Finding the share of Te replaced by Se that gives BiSbTe3 (single layer) a chosen mean nearest-neighbour distance

Using CHGNet 0.3.0 in the chgnet package, we look for the share of Te replaced by Se that brings the mean nearest-neighbour distance of BiSbTe3 (single layer) to 2.8840 Å, within 0.0050 Å. We can run calculations at 0, 33.3, 50, 83.3 and 100 % and at no other settings.

Starting at 0 %, the result is 3.0776 Å. With the first run at the end of the available range and its result too high, the search can only move one way. Next is 33.3 %, which gives 2.9441 Å. From a straight line through the last two runs, the target should lie near 48 %. A run at 50 %, the nearest setting on offer, gives 2.9182 Å. A straight line through the last two runs reaches the target at about 72 %. The nearest available setting is 83.3 %, which gives 2.8938 Å. On a straight line through the two most recent points, the target would be met at about 97 %. The closest available setting, 100 %, gives 2.8809 Å. That is within the tolerance, and the search is complete.